**BaMn2Bi2 (I4/mmm): adjusting the biaxial strain in the (100) plane to match a given density**

Here is a search problem. For BaMn2Bi2 (I4/mmm), at which biaxial strain in the (100) plane does the density come to 7.86 g/cm³ within 0.02 g/cm³? The runs use PBEsol in the unnamed code. Only the settings 0, +1.2, +2.4 and +3.6 % are open to us, so we work with these.

As a starting point we take 0 %, which gives 8.10 g/cm³.

With the result too high, we use a piece of physics: stretching a crystal usually lowers its density. That puts the next setting at +2.4 %, and the calculation gives 7.85 g/cm³.

This is within the tolerance, so the search ends here.

If we interpolate between the runs, the value 7.86 g/cm³ itself lies at about +2.30 %.